Goal: find the pressure at which the lattice parameter a of WMo2N3 (P6_3/mmc) reaches 2.8050 Å, within 0.0008 Å. We run MACE-MPA-0 calculations in MACE. We can run the calculations only at 0, 2.5, 5 and 7.5 GPa.

At 0 GPa the calculation returns 2.8211 Å. So far the value is too high, and pressure usually shortens the lattice parameters. This points to 2.5 GPa as the next setting. It gives 2.8155 Å. From the last two runs a straight line gives roughly 7.2 GPa. We take 7.5 GPa as the nearest setting. Result: 2.8050 Å. With 2.8050 Å at 7.5 GPa, the 2.8050 Å target is met after three runs.